Calculations with PBEsol in Quantum ESPRESSO were used to find at which biaxial strain in the (010) plane the minimum direct gap of Na2H3CO4F (P2_1/m) came to 5.138 eV, within 0.004 eV. The settings open to the runs were limited to -2, -1, 0, +1 and +2 %.

The starting point was 0 %, where the value came out as 5.129 eV.

Since the result was too low and a single run did not show the direction, -1 % was tried next. The value there was 5.149 eV.

The search ended without a match. Settings -1 % and 0 % are neighbours, and their results bracketed 5.138 eV, yet both fell outside the tolerance. 0 % came closest at 5.129 eV, and linear interpolation placed the target near -0.5 %.